Among 10 films that contain arsenic, I searched for the one whose ionisation energy is 5.312 eV, with a tolerance of 0.030 eV. I calculated the ionisation energy for each candidate in turn using PBE in SIESTA. The atomic positions and cell shapes come from a relaxation that I had done before with PBEsol.

The table below lists the band gap of each candidate, taken from earlier calculations.

```
candidate,crystal structure,film,band gap (eV)
Al3In2As5(11-20),R3m,8.3 Å,1.169
CoAs2(010),P2_1/c,5.8 Å,0.265
GaAs(10-10),wurtzite,6.9 Å,1.222
AlGaAsP(010),Pmc2_1,20.4 Å,1.040
Al3SbAs2(11-20),P3m1,4.1 Å,1.792
Mg2As2O7(110),C2/m,5.1 Å,3.322
RbCd4As3(11-20),R-3m,8.9 Å,0.251
Al6SbAs5(10-10),P31m,12.2 Å,1.421
In2SbAs(11-20),R3m,8.9 Å,0.879
Al4GaAs5(100),Imm2,8.0 Å,1.176
```

Among films that contain arsenic, a larger band gap mostly goes with a higher ionisation energy, according to earlier results. This helped me decide which candidate to try.

I started with Al4GaAs5(100), which gave 5.165 eV. This was too low, so I chose a crystal with a larger band gap next: GaAs(10-10), whose band gap is 1.222 eV. It gave 4.915 eV. For GaAs(10-10), the value went in the wrong direction, which shows that the band gap alone does not decide the result. I kept on with the search. Because the result was too low, I looked for a larger band gap and chose Al3SbAs2(11-20) at 1.792 eV. I got 5.309 eV. This crystal matches the target of 5.312 eV within the tolerance, which ended my search.